## Which of the crystals of space group C2/c has the maximum zone-centre phonon frequency without LO shift we want

I looked for a crystal with a maximum zone-centre phonon frequency without LO shift of 577 cm⁻¹, within 40 cm⁻¹, among 14 crystals of space group C2/c, working through them one at a time with MACE-MPA-0 in MACE 0.3.16. Each candidate's mean nearest-neighbour distance was already available from earlier calculations, and the table below lists them.

```json
[
  {"candidate": "LiBiO3", "mean nearest-neighbour distance (Å)": 2.1054},
  {"candidate": "NaMgAlO3", "mean nearest-neighbour distance (Å)": 1.9065},
  {"candidate": "LaNbSe4", "mean nearest-neighbour distance (Å)": 2.6089},
  {"candidate": "RbBiO2", "mean nearest-neighbour distance (Å)": 2.3084},
  {"candidate": "FeH2SeO5", "mean nearest-neighbour distance (Å)": 1.4982},
  {"candidate": "LaScO3", "mean nearest-neighbour distance (Å)": 2.1551},
  {"candidate": "SiO2", "mean nearest-neighbour distance (Å)": 1.6203},
  {"candidate": "Au2GeO2", "mean nearest-neighbour distance (Å)": 2.0391},
  {"candidate": "NiP2", "mean nearest-neighbour distance (Å)": 2.1979},
  {"candidate": "PdP2", "mean nearest-neighbour distance (Å)": 2.2664},
  {"candidate": "Sr2ZnPd2", "mean nearest-neighbour distance (Å)": 2.8539},
  {"candidate": "AgBiO2", "mean nearest-neighbour distance (Å)": 2.2595},
  {"candidate": "Sr2MgPd2", "mean nearest-neighbour distance (Å)": 2.9388},
  {"candidate": "PtP2", "mean nearest-neighbour distance (Å)": 2.2638}
]
```

For crystals of space group C2/c, earlier results show the mean nearest-neighbour distance and maximum zone-centre phonon frequency without LO shift mostly move in opposite directions: where the mean nearest-neighbour distance is larger, the maximum zone-centre phonon frequency without LO shift is mostly lower. That guided the choice.

The first candidate was NiP2, with a maximum zone-centre phonon frequency without LO shift of 375 cm⁻¹.

Being too low, the result pointed to a crystal with a smaller mean nearest-neighbour distance. That was LiBiO3, at 2.1054 Å, with a result of 574 cm⁻¹.

This is therefore the crystal the search was meant to find, reached after two runs.